An elastic constant C12 of 35 GPa, within 1 GPa, is wanted from one of 10 crystals of two elements. Calculations with revPBE+D3(BJ) in Quantum ESPRESSO test the candidates one after another. Earlier calculations give the volume per atom of each candidate:

| candidate | volume per atom (Å³) |
|---|---|
| MgO (rock salt) | 9.234 |
| ZnTe (zinc blende) | 27.745 |
| SrO (rock salt) | 17.098 |
| Li3Cd (Fm-3m) | 15.880 |
| BaO (rock salt) | 21.469 |
| ZnCl2 (P4_2/nmc) | 23.524 |
| MgTe (zinc blende) | 32.283 |
| Li3Au (Fm-3m) | 13.421 |
| HgTe (zinc blende) | 34.813 |
| CaO (rock salt) | 13.646 |

For crystals of two elements, earlier results show that a larger volume per atom mostly goes with a lower elastic constant C12. This guides the choice.

1. BaO is tried first. Its elastic constant C12 is 43 GPa.
2. This lies above the target. We move to a larger volume per atom and pick ZnTe (27.745 Å³). It gives 42 GPa.
3. The result exceeds the target, so a larger volume per atom is needed. MgTe has 32.283 Å³ and gives 35 GPa.

The target was 35 GPa, and this crystal meets it. We stop after three runs.